Search among crystals of space group C2/m that contain oxygen for a crystal with a given band gap

Among 11 crystals of space group C2/m that contain oxygen, a crystal with a band gap of 1.46 eV, within 0.20 eV, was sought. Candidates were calculated one after another using LDA in Quantum ESPRESSO.

The table below gives the known mean atomic mass of each candidate.

```
candidate   mean atomic mass (u)
Li3Zn2SbO6                    31
LiNbO3                        30
MgZn2O3                       34
AlGa2Cu3O6                    38
Mn2P2O7                       26
MgSiO3                        20
TiIr3O8                       63
InCu3Rh2O6                    51
Li2TaNbO6                     38
Al2O3                         20
Li3AlGa2O6                    24
```

The choice was guided by earlier results for crystals of space group C2/m that contain oxygen: in most of them, a higher mean atomic mass came with a smaller band gap.

1. The first candidate was TiIr3O8, with a band gap of 0.00 eV.
2. Since the last result fell short of the target, AlGa2Cu3O6 was tried next, as its mean atomic mass of 38 u was lower. It gave 1.50 eV.

The tolerance was met with this crystal, and the search ended.